# A target density of states near the Fermi level among films with (100) faces that contain tin

Target: a density of states near the Fermi level of 0.452 states/eV per atom, within 0.030 states/eV per atom, among 13 films with (100) faces that contain tin. Candidates are computed in turn with PBEsol in VASP.

The mean nearest-neighbour distance of every candidate is known from earlier calculations and listed below.

| candidate | crystal structure | film | mean nearest-neighbour distance (Å) |
|---|---|---|---|
| Sr2GaSnP2(100) | – | 9 Å, Ga at the surface | 2.562 |
| Sr5Al12Sn8(100) | – | 11 Å, Sn at the surface | 2.840 |
| SrSnP(100) | P4/nmm | 6.5 Å | 2.620 |
| VSnO4(100) | Cmmm | 9.7 Å | 1.908 |
| LaSn2(100) | Cmmm | 4.5 Å | 3.085 |
| Si2Sn3Sb5(100) | – | 15 Å, Si at the surface | 2.910 |
| Si2GeSnC2(100) | I-4m2 | 6.9 Å | 2.008 |
| VRh2Sn(100) | I4/mmm | 8.0 Å | 2.618 |
| AgAuPdSn(100) | Pmn2_1 | 4.7 Å | 2.794 |
| Si2Ge2SnC(100) | Imm2 | 5.6 Å | 2.098 |
| CuSnO2(100) | P4/nmm | 7.6 Å | 2.014 |
| Tl2SnPbTe4(100) | – | 7 Å, Tl at the surface | 3.048 |
| Au2SnTe3(100) | Imm2 | 6.8 Å | 2.686 |

Since a larger mean nearest-neighbour distance has mostly meant a higher density of states near the Fermi level for films with (100) faces that contain tin in earlier results, the next candidate is picked by its mean nearest-neighbour distance.

The first candidate, SrSnP(100), gives 0.249 states/eV per atom. The result is too low. Next comes Si2Sn3Sb5(100), whose mean nearest-neighbour distance is larger (2.910 Å). It gives 0.492 states/eV per atom. From the last two results, a straight line points to a mean nearest-neighbour distance near 2.862 Å. Sr5Al12Sn8(100) is nearest among those left, with 2.840 Å, and gives 0.460 states/eV per atom. This is the crystal that was wanted, and the search ends.